At which pressure does the lattice parameter a of AlRu (CsCl type) come to 2.9494 Å, within 0.0020 Å? Calculations with WC in SIESTA are used to answer this. Only the following settings can be computed: 0, 2.5, 5 and 10 GPa.

Starting at 0 GPa, the result is 2.9905 Å.

The next run uses 5 GPa and gives 2.9677 Å. It was chosen because the value so far is too high and pressure usually shortens the lattice parameters.

The last two runs define a straight line that meets the target at about 9.0 GPa. Running at the nearest available setting, 10 GPa, gives 2.9484 Å.

This run is within the tolerance. No further settings are tried.